Among 10 crystals that contain oxygen, a crystal with an entropy at 298 K of 16.9 J/(K·mol of atoms), within 0.4 J/(K·mol of atoms), is sought. Each entropy at 298 K comes from an LDA calculation in VASP, done one candidate after another.

Values of the mean nearest-neighbour distance from earlier calculations are collected below for all candidates.

```
candidate,structure,mean nearest-neighbour distance (Å)
CaO,rock salt,2.36
NaRhO2,R-3m,2.11
ZnO,zinc blende,1.95
SiO2,rutile,1.76
VGaO4,Cmcm,1.74
NaInO2,R-3m,2.24
Li2O,antifluorite,1.95
MgO,zinc blende,1.96
VAlO4,Cmcm,1.73
NaCoO2,R-3m,2.00
```

Earlier results for crystals that contain oxygen show that those with a larger mean nearest-neighbour distance mostly have a higher entropy at 298 K, and this guides the choice.

The search begins with Li2O, which gives 11.2 J/(K·mol of atoms). Too low. Next comes NaInO2, whose mean nearest-neighbour distance is larger at 2.24 Å, and it gives 21.2 J/(K·mol of atoms). A straight line through the last two results puts the target at a mean nearest-neighbour distance of about 2.12 Å. Of those left, NaRhO2 comes nearest (2.11 Å), and it gives 17.0 J/(K·mol of atoms). The search is complete, since this crystal's result is within the tolerance.